SevenNet-0 calculations in SevenNet 0.13.0 are used to find at which biaxial strain in the (0001) plane the mean nearest-neighbour distance of MgCdS2 (R3m) equals 2.5002 Å, within 0.0007 Å. The accessible settings are limited to 0, +0.5, +1 and +1.5 %, and no intermediate values can be run.

The search starts at 0 %, which gives 2.4947 Å. At this stage the value is too low. Given that stretching a crystal usually moves its atoms apart, +0.5 % is the setting to try next, and it gives 2.4982 Å. Using a straight line through the last two runs, the estimate is about +0.79 %. The nearest setting, +1 %, yields 2.5019 Å. Between the neighbouring settings +0.5 % and +1 % lies the target of 2.5002 Å, but neither result is within the tolerance. The nearest result belongs to +1 %, at 2.5019 Å. Interpolating linearly between the two gives about +0.77 % as the point where the target would be reached.